Search for a given minimum direct gap among crystals that contain germanium

Which of 14 crystals that contain germanium has a minimum direct gap of 0.30 eV, within a tolerance of 0.03 eV? To answer this, the minimum direct gap is computed for each candidate in turn with LDA (VWN) in FLEUR MaX-R8.1. Prior to these calculations, the structures were relaxed with rev-vdW-DF2. The mean atomic mass of each candidate is already known and is listed in the following table.

\begin{tabular}{lr}
\hline
candidate & mean atomic mass (u) \\
\hline
La2GeI2 (R-3m) & 120.85 \\
GeTe (Pnma) & 100.11 \\
Ge2TeS (R3m) & 76.23 \\
Ge8Se7S (Cm) & 72.87 \\
Zn2GeTe3 (P3m1) & 97.70 \\
ZnGeO2 (C2/m) & 42.50 \\
Ge4Te2SeS (Pm) & 82.09 \\
Ge2SeS (Pmc2\_1) & 64.07 \\
Y2GeSb2Te7 (P3m1) & 115.60 \\
Ge4TeSe2S (Pm) & 76.02 \\
Zn2GeS3 (P3m1) & 49.93 \\
GeSnSe2 (Pmn2\_1) & 87.32 \\
GeC (P6\_3/mmc) & 42.32 \\
ScGe2SbSe5 (P3m1) & 78.54 \\
\hline
\end{tabular}

Among crystals that contain germanium, previous calculations indicate that a higher mean atomic mass generally accompanies a smaller minimum direct gap. The search is directed accordingly.

For Y2GeSb2Te7, the first candidate, the minimum direct gap is found to be 0.59 eV.

This result is too high, so a crystal with a higher mean atomic mass is taken next: La2GeI2, whose mean atomic mass is 120.85 u. It gives 0.31 eV.

This crystal is therefore the one sought, and the search concludes.